## Mean nearest-neighbour distance of NbC (rock salt) as a function of pressure

Target: a mean nearest-neighbour distance of 2.2115 Å (tolerance 0.0005 Å) for NbC (rock salt), adjusted through the pressure. Method: PBEsol, GPAW 26.7.0. The computed settings are restricted to 0, 1.5, 3 and 4.5 GPa.

Starting at 1.5 GPa, the calculation gives 2.2181 Å. The value obtained so far is too high, and pressure usually brings the atoms closer together. The search therefore moved to 4.5 GPa, where the result is 2.2115 Å. The deviation from the target of 2.2115 Å is within the tolerance, and the search ends after two runs.